The target is a band gap of 2.867 eV for ZnCdW2O8 (P2), with a tolerance of 0.006 eV. We vary the strain along [010] under uniaxial stress and compute each setting with LDA in SIESTA. The setup permits runs at -3, -1.5, 0, +1.5 and +3 %. No intermediate or further settings enter the calculation.

We start at 0 % and obtain 2.819 eV. We are below the target and do not yet know the direction, so we probe +1.5 %. The result is 2.787 eV. The value moves away from the target, so we reverse direction and run at -1.5 %. We obtain 2.850 eV. A straight line through the two latest runs points to about -2.3 %. The closest available setting, -3 %, returns 2.869 eV. This lies within the tolerance, and the search ends after four runs.